The goal is a lattice parameter b of 9.67 Å, within 0.04 Å, for BeCl2 (Ibam). The setting to adjust is the share of Cl replaced by Te, and each run uses r2SCAN+D3(BJ) in VASP 6.6.1. Runs can only be set up at the following settings: 0, 5, 12.5 and 25 %.

The first run, at 25 %, gives 10.54 Å. Since the starting setting was an extreme one and its result came out too high, the search can only move in one direction. Trying 5 % gives 9.90 Å. Further along the same way, at 0 %, the result is 9.68 Å. Since this is within the tolerance, no further runs are needed. In total the search took three runs.